**Finding the strain along [001] under uniaxial stress at which TiO2 (Pnma) reaches a target volume per atom**

We want the strain along [001] under uniaxial stress at which TiO2 (Pnma) has a volume per atom of 11.357 Å³, give or take 0.008 Å³. To find it we run PBEsol calculations with Quantum ESPRESSO 7.5. Keep in mind, though, that runs are possible at -1.2, 0, +1.2 and +2.4 % and nowhere in between.

The first run is at 0 %, and it comes out at 11.296 Å³. What we have so far is too low. Physics helps here: stretching a crystal usually gives it more volume. Following that, the next setting is +2.4 %, and it gives 11.412 Å³. Drawing a straight line through the last two points puts the target near +1.3 %, so we go to +1.2 %, the closest available setting, and get 11.353 Å³. That result is within the tolerance, and the search ends.

Below, the runs we just went through are gathered into a single table, kept in the order they were done.

```
strain (%)  volume per atom (Å³)
0                         11.296
2.4                       11.412
1.2                       11.353
```